Memo: Debye temperature requirement and candidate selection among crystals that contain magnesium

Target: a Debye temperature of 247.2 K, within 7.0 K, among 12 crystals that contain magnesium. Each candidate is calculated in turn with PBEsol in VASP. Earlier calculations give the volume per atom for every candidate, as listed below.

```
candidate,volume per atom (Å³)
K2MgO2 (Immm),17.921
MgAgBi (half-Heusler),24.327
MgHgS2 (R3m),23.954
MgZnBeTe3 (P3m1),27.648
MgZnCd4S6 (P3m1),23.476
Ca3MgS4 (Pm-3m),21.306
Mg2ZnCdTe2O2 (Pm),19.645
MgCl2 (Pnnm),21.268
MgZnTeSe (Pmm2),27.301
MgZnAl4Te8 (F-43m),27.802
Mg4Te3Se (Cm),31.439
CaMg2CdTe4 (Cm),35.900
```

Guided by earlier results for crystals that contain magnesium, where a larger volume per atom mostly came with a lower Debye temperature, the search picks candidates accordingly.

Starting with K2MgO2 gives a Debye temperature of 287.8 K. Too high. Moving to a larger volume per atom, the next candidate is Mg2ZnCdTe2O2 (19.645 Å³), which gives 249.1 K. Target of 247.2 K met. This crystal is the one the search was after.